### Finding the biaxial strain in the (001) plane that gives PbF2 (fluorite) a chosen strain normal to the plane

At what biaxial strain in the (001) plane does the strain normal to the plane of PbF2 (fluorite) come to 1.39 %, within 0.20 %? I answered this with vdW-DF calculations in SIESTA. Because the available runs cover just -2.4, -1.2, +1.2 and +2.4 %, the question can only be answered to the resolution of these settings.

The first run, at −2.4 %, gives 2.47 %. It is known that a crystal that is stretched in a plane usually gets thinner across it. As the result up to this point was too high, this pointed towards −1.2 %, which gave 1.27 %. As this falls within the tolerance, no further runs were needed.